Picking out one of the films with (11-20) faces by its ionisation energy

We're looking among 11 films with (11-20) faces for one with an ionisation energy of 5.00 eV, to within 0.05 eV. We work through them one by one, using PBE+D3 in CP2K 2026.2. For the structures, we started from ones relaxed with PBEsol. The table below collects the band gap of the candidates, as found in earlier calculations.

```
candidate,crystal structure,film,band gap (eV)
Mg2ZnS3(11-20),P-3m1,7.3 Å,1.638
AlGa2As3(11-20),P3m1,4.0 Å,1.667
AlInCu2O4(11-20),P-3m1,7.7 Å,0.219
Al2GaN3(11-20),P3m1,7.8 Å,2.077
SiGe2Sn(11-20),R3m,"8.2 Å, H-capped",1.056
Ga3Sb2As(11-20),P3m1,4.2 Å,1.120
Mg2Zn2Se3O(11-20),–,"8 Å, O at the surface",1.673
CsBrF6(11-20),R-3,4.0 Å,3.746
MgZn3O4(11-20),P3m1,4.9 Å,1.904
Mg2Zn2TeSe3(11-20),–,"8 Å, Te at the surface",2.207
Al2AsP(11-20),R3m,13.8 Å,0.909
```

In films with (11-20) faces, the trend from earlier results is that the ionisation energy is mostly higher where the band gap is larger. We'll let that guide the choice.

Starting with Mg2Zn2Se3O(11-20), the result is 5.42 eV. The value being too high, the search turns to Ga3Sb2As(11-20), which has a smaller band gap (1.120 eV). Its calculated value is 4.91 eV. Since the result is below the target, we pick Mg2ZnS3(11-20) with its larger band gap of 1.638 eV. That gives 5.33 eV. Think of it as a window on band gap, from 1.120 eV up to 1.638 eV. The results so far, together with the rule behind the search, say the crystal for 5.00 eV belongs in there. No candidate we still have untried is inside the window. Ga3Sb2As(11-20) is the closest, with 4.91 eV.